For RuO2 (rutile), we look for the biaxial strain in the (001) plane that gives a density of 6.986 g/cm³ within 0.010 g/cm³. The density is calculated with PBEsol, using Quantum ESPRESSO. For this question, the set of allowed settings is fixed: -1, 0, +1 and +2 %.

At 0 %, the first run gives 7.156 g/cm³.
At this point the result is too high. It is known that stretching a crystal usually lowers its density. Applying this, the next setting is +1 %, and the run gives 7.068 g/cm³.
A linear estimate from the last two runs puts the target near +1.9 %. We use the closest available setting, +2 %. It gives 6.987 g/cm³.
This result is within the tolerance, and the search ends after three runs.